### Finding the biaxial strain in the (0001) plane that gives CaLiP (P-62m) a chosen minimum optical phonon frequency

At which biaxial strain in the (0001) plane does CaLiP (P-62m) reach a minimum optical phonon frequency of 144 cm⁻¹, within 1 cm⁻¹? We determine this by PBEsol calculations with Quantum ESPRESSO 7.5. The runs can only be carried out at the following settings: -1, 0, +1 and +2 %.

Run 1 is made at 0 %. Result: 150 cm⁻¹. This is too high, and one point alone does not tell us which way to move. The second run, at -1 %, gives 153 cm⁻¹. Drawing a straight line through the last two results, we expect the target near +2.0 %. The closest setting we can use is +2 %. It gives 144 cm⁻¹. That is close enough to the target, and no further run is needed.

All of the runs discussed so far are gathered below, in the order in which they were made.

\begin{tabular}{lr}
\hline
strain (\%) & min. optical phonon at Γ (cm⁻¹) \\
\hline
0 & 150 \\
-1 & 153 \\
2 & 144 \\
\hline
\end{tabular}